This search looks for the biaxial strain in the (001) plane at which Ni3IrSi2Ge2 (Pm) reaches a volume per atom of 13.875 Å³, within 0.020 Å³. I ran the calculations with PBE in GPAW. Calculations can be carried out at 0, +1, +2 and +3 % and at no other setting.

The first run, at 0 %, gave 13.615 Å³. The value so far is too low. Since stretching a crystal usually gives it more volume, I moved to +1 %, which gave 13.744 Å³.

The linear estimate from the two latest runs is +2.0 %. Taking the nearest setting, +2 %, I obtained 13.867 Å³. The result lies within the tolerance of the target, so no further runs are needed.